We want the volume per atom of Zn (hcp) to come to 16.1 Å³, give or take 0.1 Å³, and we look for the share of Zn replaced by Ag that does this. Each run is an r2SCAN calculation in VASP. We can only run the calculation at the following settings: 12.5, 62.5, 75 and 100 %.

Our first calculation is at 75 %. It gives 16.5 Å³. The value is above the target, but one run does not show the direction. So we try 62.5 %, which gives 16.1 Å³. This matches the target of 16.1 Å³ within the tolerance, so the search stops after two runs.